The question is at which share of Li replaced by Na the lattice parameter c of LiCuCl2 (P3m1) reaches 6.3695 Å, within 0.0300 Å. It is answered by PBE calculations in the unnamed plane-wave code. Runs may be carried out at 0, 33.3, 66.7 and 100 %, and at no other settings.

A starting run at 0 % yields 6.2739 Å. Too low a value was returned by the first run, made at an extreme setting. This left settings on a single side, of which 33.3 % was taken next. It gave 6.3809 Å. This result is accepted, as it falls within the tolerance of the target. The search required two runs. Interpolation between the runs places exactly 6.3695 Å at about 29.8 %.